### Selecting from crystals that contain boron by formation energy

This search looks for a crystal with a formation energy of -0.48 eV/atom, within 0.10 eV/atom, among 12 crystals that contain boron. The formation energy is calculated with PBE+D3 in VASP, one candidate at a time.

Each candidate has a mean nearest-neighbour distance from earlier calculations. These values are collected in the following table.

| candidate | structure | mean nearest-neighbour distance (Å) |
|---|---|---|
| BP | rock salt | 2.1447 |
| B2PN | P-6m2 | 1.6833 |
| BP | wurtzite | 1.9538 |
| B2PN | Cm | 1.6151 |
| AlB3P4 | P-6m2 | 1.9856 |
| InBP2 | P3m1 | 2.1308 |
| AlBP2 | P3m1 | 2.0843 |
| KBe2BO3F2 | R-3c | 1.6041 |
| BP | NiAs type | 2.1601 |
| GaBP2 | P3m1 | 2.0803 |
| KBe2BO3F2 | R32 | 1.6042 |
| AlB3As4 | P-6m2 | 2.0809 |

Earlier results cover crystals that contain boron. They show that a larger mean nearest-neighbour distance mostly comes with a higher formation energy. The workflow uses this to pick candidates.

1. Candidate one is BP (rock salt). It yields 0.58 eV/atom.
2. The result lies above the target. The search moves to a smaller mean nearest-neighbour distance. The next candidate is BP (wurtzite), with 1.9538 Å. It yields -0.45 eV/atom.

This is the crystal the search was looking for. It was found after two runs.